I want to know at which biaxial strain in the (001) plane the in-plane stress of HfTiW2Mo2 (Imm2) reaches −3.23 GPa, within 0.60 GPa. I answer this with PBEsol calculations in VASP 6.6.1. The available runs cover -2, -1, +1 and +2 % and nothing in between.

I start at +1 % and get 2.85 GPa. At this point the value was too high, and it is known that more stretching needs more tensile stress. Following that, I tried −2 %, which gave −6.36 GPa. Drawing a straight line through the last two results puts the target at about −1.0 %. At −1 %, the nearest setting I can use, the result is −3.09 GPa. This result meets the target within the tolerance, and three runs were enough.

Each run discussed in this entry appears in the following table, in the order it was made.

| strain (%) | in-plane stress (GPa) |
|---|---|
| 1 | 2.85 |
| −2 | −6.36 |
| −1 | −3.09 |